# BaSrTi2O6 (Cm): the biaxial strain in the (001) plane required for a prescribed minimum direct gap

The aim was to find the biaxial strain in the (001) plane that brings the minimum direct gap of BaSrTi2O6 (Cm) to 2.48 eV, within a tolerance of 0.03 eV, on the basis of PBEsol calculations carried out in the unnamed code. Runs can be carried out only at 0, +1.5, +3 and +4.5 %, with no intermediate settings.

At +4.5 %, the initial run returns 2.99 eV.

With the first run placed at one end of the range of settings and its result too high, all remaining candidates lie on a single side. Among them, +3 % comes next, and it gives 2.75 eV.

The linear estimate based on the last two runs is about +1.3 %, and the closest setting that can be used, +1.5 %, gives 2.49 eV.

With this result inside the tolerance, the search stops, having taken three runs in total.